# Shear strain between [100] and [001] needed for a chosen minimum direct gap in WMo3O12 (Pm)

We looked for the shear strain between [100] and [001] at which the minimum direct gap of WMo3O12 (Pm) comes to 2.326 eV, allowing a tolerance of 0.004 eV. Each run used rev-vdW-DF2 in Quantum ESPRESSO. Bear in mind that we can only look at 0, +1.8, +3.6 and +5.4 %, since those are the settings for which runs can be done here.

The search begins at 0 %, which gives 2.243 eV. The first run sat at one end of the available settings and its value came out too low. That leaves only the settings on one side, so the next run uses +3.6 %, which gives 2.298 eV. A straight line through the last two runs reaches the target at about +5.4 %. The nearest available setting is +5.4 %, which gives 2.324 eV. The search is finished: the result lies within the tolerance, reached in three runs.